This page tracks a search among 10 crystals that contain zirconium. The goal is a maximum zone-centre phonon frequency without LO shift of 2115 cm⁻¹, give or take 20 cm⁻¹. Candidates are calculated one by one with PBEsol in VASP.

The mean nearest-neighbour distance of every candidate is already known from earlier calculations. Here they are.

| candidate | structure | mean nearest-neighbour distance (Å) |
|---|---|---|
| ZrSnO4 | I4_1/amd | 1.9738 |
| Sr2ZrSnO6 | I4/m | 2.1693 |
| Zr2GeSnO8 | I-4 | 1.9294 |
| ZrTiC | R3m | 2.1678 |
| Zr2Fe | I4/mcm | 2.6730 |
| ZrCrN2 | P4/mmm | 2.1774 |
| Zr2CO | P4/mmm | 2.2990 |
| Zr2CN4 | P-3m1 | 1.7259 |
| ZrAu2 | I4/mmm | 2.8831 |
| SrZrO3 | I4/mcm | 2.1871 |

The choice is guided by earlier results for crystals that contain zirconium. They show that a larger mean nearest-neighbour distance mostly comes with a lower maximum zone-centre phonon frequency without LO shift.

1. The first candidate is Zr2CO. Its maximum zone-centre phonon frequency without LO shift comes out as 532 cm⁻¹.
2. Since the value is too low, we look for a smaller mean nearest-neighbour distance. Zr2GeSnO8 has 1.9294 Å. It gives 734 cm⁻¹.
3. The value falls short. Zr2CN4 has a smaller mean nearest-neighbour distance, namely 1.7259 Å. We calculate it and get 2104 cm⁻¹.

The result is close enough to the target. So this crystal is the one we wanted.